Finding the biaxial strain in the (11-20) plane that gives CaSi2 (CdI2 type) a chosen maximum zone-centre phonon frequency without LO shift

This section looks for the biaxial strain in the (11-20) plane at which CaSi2 (CdI2 type) has a maximum zone-centre phonon frequency without LO shift of 460.6 cm⁻¹. A deviation of 1.0 cm⁻¹ is allowed. The calculations use PBEsol in GPAW. Runs are possible only at the following settings: -2.25, -1.5, -0.75 and 0 %.

I started at 0 %. This gives 435.6 cm⁻¹.

The first result, taken at the outermost setting, was under the target. The search can only move one way from there, so −0.75 % followed, giving 443.4 cm⁻¹.

The last two runs define a straight line. This line reaches the target at roughly −2.40 %. The run at the nearest setting, −2.25 %, gives 460.4 cm⁻¹.

This result is within the tolerance of the target. The search ends here.